Which biaxial strain in the (001) plane gives TiNbV2Si8 (Pmm2) a volume per atom of 13.769 Å³, within 0.030 Å³? We answer this with PBE calculations in VASP. We treat the settings as a discrete list: -2, -1, 0, +1 and +2 %. A run at any value outside this list is not possible.

A first calculation at 0 % gives 13.931 Å³.

The value so far is too high. Since stretching a crystal usually gives it more volume, we move to -1 %, which gives 13.785 Å³. With this value inside the tolerance, the search is complete after two runs.